Calculations with PBEsol in the unnamed plane-wave code are used to find the biaxial strain in the (001) plane at which ZrO2 (I4_1/amd) has a mean nearest-neighbour distance of 2.05 Å. A deviation of up to 0.01 Å is accepted. Runs can only be done at -1, 0, +1 and +2 %.

The search starts at 0 %. The result is 2.07 Å. The current result is too high, and stretching a crystal usually moves its atoms apart. The search therefore continues with -1 %, which gives 2.05 Å. That lies within the tolerance around the target of 2.05 Å. The search stops here.